For AlPO4 (P6_3mc), the biaxial strain in the (0001) plane giving an in-plane stress of 5.1 GPa, with a tolerance of 0.5 GPa, was searched for. The calculations were carried out at the PET-OMAD-S level using UPET. Runs are available at -2.4, -1.2, +1.2 and +2.4 % only.

The first run, at +1.2 %, gave 2.4 GPa.
A value that is too low has been obtained up to this point. Since more stretching needs more tensile stress, the setting +2.4 % is selected next, and the result is 4.9 GPa.
The target of 5.1 GPa is thus met within the tolerance, and the search is ended after two runs.